# Search for the biaxial strain in the (001) plane that yields a specified minimum direct gap in ScInN2 (P4/mmm)

The question addressed here is which biaxial strain in the (001) plane yields a minimum direct gap of 0.72 eV for ScInN2 (P4/mmm), within 0.01 eV. It is answered by PBEsol calculations in SIESTA 5.4.2. The set of settings for which runs are possible is limited to -3, -2, -1 and 0 %.

The initial run is performed at -2 % and gives 0.92 eV. As the value is too high and one run gives no indication of the direction to take, the calculation is repeated at -3 %, yielding 0.93 eV. As the previous change increased the deviation from the target, the next run is carried out at -1 % on the opposite side and gives 0.82 eV. A linear estimate from the last two runs places the target at about +0.8 %. The calculation is therefore performed at 0 %, the closest available setting, and yields 0.72 eV. The target value, 0.72 eV, is thus reached within the tolerance, and the search was stopped.

The calculations discussed in this section are collected below, listed in the order in which they were made.

```
strain (%)  minimum direct gap (eV)
-2                             0.92
-3                             0.93
-1                             0.82
0                              0.72
```